# Finding the pressure at which TiAlW (P-6m2) reaches a wanted Fermi velocity

Using CP2K with PBE, we search for the pressure at which the Fermi velocity of TiAlW (P-6m2) equals 5.08 ×10⁵ m/s, allowing 0.01 ×10⁵ m/s. Runs can be performed at 0, 2.5, 5 and 7.5 GPa, but not at any intermediate setting.

The first calculation, at 0 GPa, yields 4.95 ×10⁵ m/s. The first run used an end setting of the range and gave a value that is too low, so only settings on one side remain. We therefore continue with 2.5 GPa, which gives 5.02 ×10⁵ m/s.

By a linear estimate the target lies near 4.6 GPa. The nearest setting we can use is 5 GPa, which gives 5.09 ×10⁵ m/s. This lies within the tolerance, which completes the search.